A wanted formation energy among crystals that contain scandium

We calculate the formation energy of 10 crystals that contain scandium one after another, with LDA in GPAW 26.7.0, until one lands within 0.10 eV/atom of -0.43 eV/atom.

Earlier calculations supply the mean nearest-neighbour distances listed here for all candidates.

```
candidate         structure  mean nearest-neighbour distance (Å)
MgScAg2             Heusler                                 2.84
Sc3RhRu2              P-3m1                                 2.71
LaSc2BiO6             P-3m1                                 2.10
ScCoTeSe               P3m1                                 2.52
ScRhSe         half-Heusler                                 2.58
ScAlAg2             Heusler                                 2.79
Sc4ZrHfSi2O14            Cm                                 1.81
Mg4Sc                  I4/m                                 3.03
ScGaN2                 P3m1                                 1.99
Sc2TiSiO7                Cm                                 1.77
```

Among crystals that contain scandium, earlier results show that a larger mean nearest-neighbour distance mostly goes with a higher formation energy. This guides the choice. The candidate Sc3RhRu2 goes first and gives -0.72 eV/atom. Since the value is too low, we choose ScAlAg2, whose mean nearest-neighbour distance is larger at 2.79 Å. Its result is -0.41 eV/atom. This crystal is the one the search looks for, and the search ends after two runs.